Search for a target mean nearest-neighbour distance among crystals that contain mercury

We looked for a mean nearest-neighbour distance of 2.4111 Å, within 0.0200 Å, among 15 crystals that contain mercury. One candidate at a time was calculated with PET-MAD-S 1.6 in UPET 0.3.1. For all candidates, the mean atomic mass is known in advance, as listed below.

```
candidate	mean atomic mass (u)
Cu2HgSnS4 (I-42m)	71.83
ZnHg2PbTe2S2 (P3m1)	124.13
SrLa4HgSe8 (I-4)	105.40
Mg2ZnHgO4 (P4mm)	47.32
Hg2PBr (R3m)	128.01
Cu2HgSiTe3Se (P1)	102.19
Cd2HgSeS2 (P3m1)	94.75
MgCuHg (Imma)	96.15
Mg2ZnHgS4 (Pm)	55.35
Mg4Cd5HgTe10 (C222)	106.79
Be3Hg2SeS4 (R3m)	63.54
HgCdSe2 (Cm)	117.74
Mg2HgTe2S (P3m1)	89.41
Hg2GeSnBi3P (P1)	156.30
Ag2HgSnTe4 (Fmm2)	130.68
```

The search is guided by a trend seen in earlier results for crystals that contain mercury. In these, a higher mean atomic mass is mostly accompanied by a larger mean nearest-neighbour distance.

For the first candidate, Mg2HgTe2S, the mean nearest-neighbour distance came out as 2.6732 Å.

To lower the result, the next candidate needed a lower mean atomic mass. Mg2ZnHgS4, with 55.35 u, gave 2.4069 Å.

It is therefore the crystal that was looked for. The search required two runs.